# Finding the biaxial strain in the (11-20) plane that gives Al2In3P5 (R3m) a target band gap

Using r2SCAN as run in VASP, calculations are performed for Al2In3P5 (R3m) at several values of the biaxial strain in the (11-20) plane until its band gap lies within 0.04 eV of 1.14 eV. Only the settings -3, -2, -1 and 0 % are available for the runs.

The search begins at −3 %, where the result is 1.03 eV.

With the first run at an extreme setting and its value too low, all remaining choices lay on one side. Of these, −1 % was taken next. Its result was 1.41 eV.

A straight line through the last two results reaches the target at about −2.4 %. The nearest available setting is −2 %, which gives 1.22 eV.

The target of 1.14 eV lies between the results for −3 % and −2 %, which are neighbouring settings, yet neither result falls within the tolerance. The closest is −2 %, with 1.22 eV. A straight line between the two results reaches the target at about −2.4 %.

All runs described in this section appear in the following table, listed in the sequence in which they were made.

```
strain (%)  band gap (eV)
−3                   1.03
−1                   1.41
−2                   1.22
```